Here we search for the biaxial strain in the (001) plane at which the volume per atom of SrTiO3 (I4/mcm) equals 12.07 Å³ to within 0.02 Å³, using PBE in VASP. Calculations are only available at the following settings: -3, -2, -1 and 0 %.

To begin with, we calculate at 0 % and get 12.23 Å³. So far the result is too high. We know that stretching a crystal usually gives it more volume, and that points the search toward -2 %. The run with -2 % gave 11.92 Å³. A linear estimate based on the last two runs gives about -1.0 %. The closest available choice is -1 %, which yields 12.07 Å³. That is inside the tolerance for a target of 12.07 Å³, so we stop after three runs.